This entry looks for the biaxial strain in the (0001) plane at which Si5Ge6Sn (P3m1) has a strain normal to the plane of −0.91 %, within 0.10 %. The runs use PBEsol in VASP 6.6.1. Calculations can be run at -3, -1.5, +1.5 and +3 % and at no other settings.

At +1.5 %, the first result is −0.53 %. The last result was too high. The choice of the next setting follows from the fact that a crystal that is stretched in a plane usually gets thinner across it. That setting is +3 %. It yields −0.92 %.

This is within the tolerance of the target. The search ends. Interpolation between the runs puts an exact value of −0.91 % at about +2.96 %.